Identification of a crystal of prescribed ionisation energy among films that contain selenium

Among 8 films that contain selenium, the one with an ionisation energy of 5.35 eV, within 0.04 eV, was sought. The ionisation energy was calculated for one candidate at a time with PBEsol in VASP. The band gap of each candidate, as known from earlier calculations, is listed in the following table.

| candidate | crystal structure | film | band gap (eV) |
|---|---|---|---|
| Cd5Te4Se(11-20) | R3m | 9.1 Å | 1.362 |
| Sn2SeS3(110) | Imm2 | 15.7 Å | 0.514 |
| Ga2SeS(110) | Pmn2_1 | 10.4 Å | 1.395 |
| GePbSeS(110) | Pmn2_1 | 7.6 Å | 0.627 |
| MgCd2Se3(100) | I-4m2 | 6.4 Å | 1.755 |
| Bi2Sb2Te3Se3(010) | C2/m | 6.3 Å | 0.151 |
| Cd4HgTe4Se(100) | Imm2 | 4.5 Å | 1.798 |
| Zn4SeS3(11-20) | P3m1 | 3.8 Å | 2.932 |

The selection was guided by earlier results for films that contain selenium, in which a larger band gap is mostly accompanied by a higher ionisation energy. First, Bi2Sb2Te3Se3(010) was calculated, yielding an ionisation energy of 4.81 eV. This result is too low, so a candidate with a larger band gap was taken next: GePbSeS(110), with a band gap of 0.627 eV. It gave 4.26 eV. The calculation for GePbSeS(110) contradicted the rule of thumb by moving away from the target. Other factors besides the band gap are therefore involved, and the search was continued. As the value fell short of the target, Cd4HgTe4Se(100), whose band gap is larger at 1.798 eV, was calculated next and gave 5.37 eV. This crystal was therefore identified as the one sought, after three runs.